The aim is to find the biaxial strain in the (001) plane at which the density of AgI (P4/nmm) reaches 6.111 g/cm³, within 0.004 g/cm³. This is determined by calculations with PBE+D3 in CP2K. Calculations are available only at the following settings: -1.5, 0, +1.5 and +3 %.

The search starts at 0 %, with a result of 6.142 g/cm³. It is known that stretching a crystal usually lowers its density. As the value was too high, the search moved to +1.5 %, and the result was 6.114 g/cm³. This is within the tolerance, and the search was stopped after two runs.